**Finding the biaxial strain in the (001) plane at which La2AlPtSn2 (Imm2) reaches a given density**

We want to find the biaxial strain in the (001) plane that brings the density of La2AlPtSn2 (Imm2) to 7.458 g/cm³, with a tolerance of 0.010 g/cm³, using rev-vdW-DF2 calculations in CP2K 2026.2. Only the settings 0, +0.8, +1.6 and +2.4 % are open to calculation, so the search proceeds over this list alone.

Our first run is made at 0 %, and it gives 7.535 g/cm³. At this stage the value is too high. It is known that stretching a crystal usually lowers its density, and so the setting +1.6 % should bring the value closer to the target. The run gives 7.392 g/cm³. Drawing a straight line through the last two results, we expect the target near +0.86 %. We therefore run at +0.8 %, the closest setting available, and obtain 7.463 g/cm³. That is close enough to 7.458 g/cm³ to meet the tolerance, and the search is therefore finished.